We have 13 crystals of space group I-42d. We want one with a band gap of 0.793 eV, give or take 0.100 eV. Each candidate is calculated separately with SCAN in VASP. Before these calculations, the structures were relaxed. The method used for that step was r2SCAN.

Here are the candidates with their mean atomic mass. These values are known in advance.

```
candidate  mean atomic mass (u)
InAgS2                     71.7
MgGeP2                     39.7
AgGaS2                     60.4
TlCuSe2                   106.5
CuInS2                     60.6
AlAgS2                     49.7
LiInS2                     46.5
LiInSe2                    69.9
InCuSe2                    84.1
CuAsN2                     41.6
CdGeAs2                    83.7
GeO2                       34.9
NaInS2                     50.5
```

Earlier results for crystals of space group I-42d show a trend. Those with a higher mean atomic mass mostly have a smaller band gap. We use this to guide our choice.

Let us begin with NaInS2. Its band gap is 2.472 eV.

This result is too high. So we pick a crystal with a higher mean atomic mass. We choose InAgS2, whose mean atomic mass is 71.7 u. It gives 0.734 eV.

That is a match. The crystal meets the target of 0.793 eV, and the search ends after two runs.